Finding which of the 11 crystals of space group P2/m that contain ruthenium has a formation energy of -0.882 eV/atom, within 0.050 eV/atom, meant calculating the candidates one after the other, which I did with PBE in GPAW 26.7.0.

From earlier calculations, the volume per atom of each candidate is already known, as the table below shows.

| candidate | volume per atom (Å³) |
|---|---|
| RuOsAs4 | 17.3 |
| Al5Co2Ru3 | 12.9 |
| NiPtRu2 | 13.6 |
| CoIr2RuSi8 | 14.9 |
| RuMoTe2Se2 | 21.8 |
| Ru3WO8 | 10.9 |
| Ti2RuMo | 15.3 |
| RuMo7 | 15.5 |
| IrRu2WO8 | 11.0 |
| RuW3 | 15.6 |
| CoNi2RuSi8 | 13.7 |

For crystals of space group P2/m that contain ruthenium, earlier results show the volume per atom and formation energy mostly rise together: where the volume per atom is larger, the formation energy is mostly higher as well. That guided the choice.

1. For CoNi2RuSi8, the first one I calculated, the result was -0.371 eV/atom.
2. That is too high, so next I took a crystal with a smaller volume per atom: Ru3WO8, whose volume per atom is 10.9 Å³. It gave -1.273 eV/atom.
3. A linear estimate from the last two results gives a volume per atom of roughly 12.1 Å³, so I took Al5Co2Ru3, the nearest of those left at 12.9 Å³, and got -0.610 eV/atom.
4. On a straight line through the previous two points the target falls at a volume per atom of about 12.1 Å³. Taking the nearest candidate left, IrRu2WO8 (11.0 Å³), gave -1.203 eV/atom.

No match turned up. Based on the rule behind the search and on what we have so far, the volume per atom of the crystal we are after ought to lie between 11.0 Å³ and 12.9 Å³. The untried candidates all fall outside that range, so the search stops here, with Al5Co2Ru3 at -0.610 eV/atom as the closest result.